Selecting one of the crystals that contain lead by its formation energy

Target: a formation energy of −0.444 eV/atom, within 0.070 eV/atom, among 13 crystals that contain lead. Method: PBEsol in VASP, one candidate per run.

The following values of volume per atom come from earlier calculations on the candidates.

| candidate | structure | volume per atom (Å³) |
|---|---|---|
| CaSn2Pb | P4/mmm | 26.83 |
| Hg2Pb2Te2SeS | Pmm2 | 35.54 |
| SnPbO3 | R32 | 14.86 |
| MgPbSeS | P-6m2 | 22.99 |
| Fe2Pb | P6_3/mmc | 15.16 |
| SnPbTe2 | R-3m | 32.29 |
| HgSnPbS3 | P3m1 | 23.15 |
| Pb4TeSeS2 | P2/m | 28.23 |
| TiZn2PbO6 | R3 | 11.23 |
| Y2SnPbO6 | R32 | 14.98 |
| HgPb3Se4 | P-43m | 36.37 |
| SiPbO3 | cubic perovskite | 10.18 |
| RbPbI3 | cubic perovskite | 48.36 |

In earlier results for crystals that contain lead, those with a larger volume per atom mostly also had a higher formation energy. This trend is used to decide which candidate to try next.

We start with SiPbO3. Its formation energy comes out as −1.953 eV/atom. The result lies below the target, which points to a larger volume per atom. The next candidate is Pb4TeSeS2, with 28.23 Å³, and it gives −0.481 eV/atom. The result matches the target of −0.444 eV/atom within the tolerance, and this crystal is the one sought. The search ends after two runs.